The biaxial strain in the (001) plane at which Co3Ni2IrRu2 (Pmmm) attains a maximum atomic spin moment of 1.27 μB, within 0.01 μB, is sought through calculations with LDA in SIESTA 5.4.2. Structures had previously been relaxed with PBEsol. Values exist only at -1.5, -0.75, 0, +0.75 and +1.5 %, with no intermediate settings.

Run one, at -1.5 %, gives 1.22 μB. The next run uses 0 % and gives 1.32 μB. It lies on the only remaining side, because the first run, at an extreme setting, was too low. A straight line through the last two runs reaches the target at about -0.75 %, and the nearest available setting, -0.75 %, gives 1.27 μB. The target of 1.27 μB is thus met within the tolerance.